Finding the biaxial strain in the (0001) plane that gives Mo4Te6SeS (P3m1) the wanted density

I want to know at which biaxial strain in the (0001) plane the density of Mo4Te6SeS (P3m1) comes to 7.247 g/cm³, within 0.020 g/cm³. To find out, I run rev-vdW-DF2 calculations in VASP 6.6.1. For this question, I am limited to -1.6, -0.8, 0, +0.8 and +1.6 %.

I begin at 0 %, which gives 7.380 g/cm³. My result is too high at this point. Since stretching a crystal usually lowers its density, the next setting should be +0.8 %. It gives 7.294 g/cm³. Fitting a straight line through the two latest runs, I estimate +1.24 %. At +1.6 %, the closest setting available, the value is 7.212 g/cm³. No setting meets the tolerance. The target of 7.247 g/cm³ lies between the results for +0.8 % and +1.6 %, which are neighbours, but neither is close enough. The closest is +1.6 %, with 7.212 g/cm³. A straight line between the two results reaches the target at about +1.26 %.